Goal: find which of 13 crystals that contain magnesium has a formation energy of -0.58 eV/atom, within 0.09 eV/atom. We calculate the formation energy one candidate at a time with PBEsol in VASP.

The table lists the volume per atom of every candidate, taken from earlier calculations.

```
candidate	structure	volume per atom (Å³)
Sr5Mg	R32	46.390
MgCdHg4O6	P3m1	16.331
Mg4ZnHgO6	P-3m1	10.191
MgAl4CoO8	F-43m	9.477
MgWO4	P2/c	10.952
MgCuO2	P-6m2	10.788
MgHfSi	P6_3/mmc	17.334
MgZnCd2Se4	Imm2	26.192
Mg6Te2SeS3	Pmm2	26.348
MgCdTe2	R3m	33.798
MgHf4Al6Au	C2/m	17.363
MgS3	P-42_1m	22.610
Mg4HgTe5	R3m	33.645
```

For crystals that contain magnesium, earlier results link a larger volume per atom to a higher formation energy in most cases. That guides which candidate comes next.

1. Starting candidate Mg6Te2SeS3. Result: -1.15 eV/atom.
2. Too low. We pick Mg4HgTe5 with a larger volume per atom of 33.645 Å³ and obtain -0.68 eV/atom.
3. From the last two results, a straight line places the target at a volume per atom of about 35.198 Å³. MgCdTe2, with 33.798 Å³, lies closest and yields -0.60 eV/atom.

That settles it. This crystal is the one sought, found after three runs.